**Finding the pressure at which CoI2 (CdI2 type) reaches a wanted lattice parameter a**

Problem: at which pressure does the lattice parameter a of CoI2 (CdI2 type) reach 3.8394 Å, within 0.0020 Å? I answer this with rev-vdW-DF2 calculations in VASP 6.6.1. Runs are only possible at 0, 0.5, 1 and 2 GPa.

My first calculation is at 1 GPa, and the result is 3.8321 Å.

So far the value is too low. From physics, pressure usually shortens the lattice parameters. I therefore continue with 0.5 GPa, and the result is 3.8398 Å.

I am now within the tolerance of the target and stop after two runs.